# Finding a crystal with a set elastic constant C33 among crystals of space group P-6m2

To find which of 12 crystals of space group P-6m2 reaches an elastic constant C33 of 189 GPa within 10 GPa, we ran PET-OMat-S calculations in UPET 0.3.1, one candidate at a time.

The table below lists the mean nearest-neighbour distance of each candidate, taken from earlier calculations.

```
candidate   mean nearest-neighbour distance (Å)
Co5Ru3                                    2.523
CdNi2Au2Ge                                2.615
Zr2Hf2CN3                                 2.301
Mn4AlInC2                                 2.165
NbCo4W                                    2.468
Ga6CuPt                                   2.615
MnFe4CoPt2                                2.534
NiAg3                                     2.735
AlInCo2Cu2                                2.435
Ta2Nb2CrN5                                2.197
TiWCS                                     2.245
ZrHfInC                                   2.505
```

For crystals of space group P-6m2, earlier results indicated that the elastic constant C33 is mostly lower where the mean nearest-neighbour distance is larger. The choice was guided by this. First calculated was ZrHfInC, with an elastic constant C33 of 227 GPa. This was too high, so a crystal with a larger mean nearest-neighbour distance came next: Co5Ru3, whose mean nearest-neighbour distance is 2.523 Å. It gave 398 GPa. This went the wrong way for Co5Ru3, contrary to the rule of thumb. Clearly the mean nearest-neighbour distance did not account for everything, and the search continued. Since the result was too high, we chose NiAg3, with a larger mean nearest-neighbour distance (2.735 Å). Its result was 172 GPa. Since the result was too low, we chose CdNi2Au2Ge, with a smaller mean nearest-neighbour distance (2.615 Å). Its result was 193 GPa. It was within the tolerance, so this crystal was the one sought and the search stopped.